**Searching crystals of two elements for a target density**

The aim is to find, among 13 crystals of two elements, a crystal with a density of 11.18 g/cm³, accepted within 0.30 g/cm³. Each candidate is calculated separately with PET-MAD-S 1.6, using UPET 0.3.1.

The following table gives the mean atomic mass of every candidate, which is known in advance.

<table>
<tr><th>candidate</th><th>mean atomic mass (u)</th></tr>
<tr><td>GaF3 (R-3c)</td><td>32</td></tr>
<tr><td>GaS (NiAs type)</td><td>51</td></tr>
<tr><td>NbN (P-62m)</td><td>53</td></tr>
<tr><td>Si7Ge (I-42m)</td><td>34</td></tr>
<tr><td>CaC2 (C2/c)</td><td>21</td></tr>
<tr><td>KF (rock salt)</td><td>29</td></tr>
<tr><td>Hf2S (P6_3/mmc)</td><td>130</td></tr>
<tr><td>MoO3 (P6/mmm)</td><td>36</td></tr>
<tr><td>AgAu2 (I4/mmm)</td><td>167</td></tr>
<tr><td>Sn3As4 (P6_3/m)</td><td>94</td></tr>
<tr><td>Li3As (Fm-3m)</td><td>24</td></tr>
<tr><td>CdF2 (P3_121)</td><td>50</td></tr>
<tr><td>WO3 (Pbca)</td><td>58</td></tr>
</table>

Among crystals of two elements, a higher mean atomic mass has mostly gone with a higher density in earlier results. This trend guides the choice of candidates.

For the first candidate, NbN, the calculation gives 7.73 g/cm³. Because the value is too low, the search turns to Sn3As4, which has a higher mean atomic mass (94 u). The calculation gives 4.72 g/cm³. The value for Sn3As4 went in the wrong direction, despite what the mean atomic mass suggested. The mean atomic mass alone does not fix the result, so the search carries on. Since the value is too low, a candidate with a higher mean atomic mass is chosen next. This is AgAu2, whose mean atomic mass is 167 u, and its result is 15.72 g/cm³. From the last two points, a straight line predicts a mean atomic mass of roughly 137 u. The nearest remaining crystal is Hf2S, with 130 u. It yields 11.09 g/cm³. This value matches 11.18 g/cm³ within the tolerance, so this crystal is the one that was looked for.